We want a crystal with a minimum direct gap of 2.41 eV, to within 0.08 eV, from a list of 14 crystals that contain germanium. The calculations, with revTPSS in VASP, go one candidate at a time.

For each of the candidates, the mean nearest-neighbour distance is known from previous calculations:

```
candidate           mean nearest-neighbour distance (Å)
TiSi3Ge4 (P-43m)                                  2.437
HfSi2GeO8 (Pmmm)                                  1.849
Ge3N4 (Fd-3m)                                     1.945
ZrHfGe2O8 (I-4)                                   1.863
SiGe3O8 (P2/m)                                    1.853
TiGe (zinc blende)                                2.507
SiGe (R-3m)                                       2.399
SiGe4 (I-4m2)                                     2.441
GePbTeS (R3m)                                     2.863
GeO2 (P4_2/mnm)                                   1.884
Si4Ge3Sn (Pmm2)                                   2.434
GeTe (rock salt)                                  2.970
Ge3N4 (I-43d)                                     1.874
GeSnO4 (I4_1/a)                                   1.864
```

For crystals that contain germanium, earlier results suggest a useful rule: where the mean nearest-neighbour distance is larger, the minimum direct gap is mostly smaller. This helps decide which candidate to try. For ZrHfGe2O8, tried first, the minimum direct gap is 4.11 eV. The last result lies above the target, which calls for a larger mean nearest-neighbour distance. The candidate TiGe, at 2.507 Å, yields 0.15 eV. The result is below the target. Turning to a crystal with a smaller mean nearest-neighbour distance, we pick GeSnO4 (1.864 Å) and get 1.21 eV. So the search ends without finding the crystal it was looking for. Taken together, the earlier results and the search rule narrow the mean nearest-neighbour distance down to between 1.863 Å and 1.864 Å, a window that none of the remaining candidates enters. The nearest approach to the target of 2.41 eV was made by GeSnO4, with 1.21 eV.